Biaxial strain in the (100) plane required for a target maximum zone-centre phonon frequency without LO shift in ZnCdO2 (P4/mmm)

At which biaxial strain in the (100) plane does the maximum zone-centre phonon frequency without LO shift of ZnCdO2 (P4/mmm) come to 388.34 cm⁻¹, within 3.00 cm⁻¹? Calculations with MACE-MPA-0 in MACE 0.3.16 answer this. Runs are possible at 0, +1.2, +2.4 and +3.6 % and at no other setting.

Starting at +2.4 %, the calculation gives 406.04 cm⁻¹. This is too high, and one run alone does not show which way to go, so a second run is made at 0 %. It gives 452.44 cm⁻¹. A straight line through the last two runs reaches the target at about +3.3 %. The nearest available setting is +3.6 %, which gives 387.46 cm⁻¹. That result is close enough to 388.34 cm⁻¹, and the search stops.

The table below lists every run described above, in the order in which they were carried out.

| strain (%) | max. phonon at Γ, no LO shift (cm⁻¹) |
|---|---|
| 2.4 | 406.04 |
| 0 | 452.44 |
| 3.6 | 387.46 |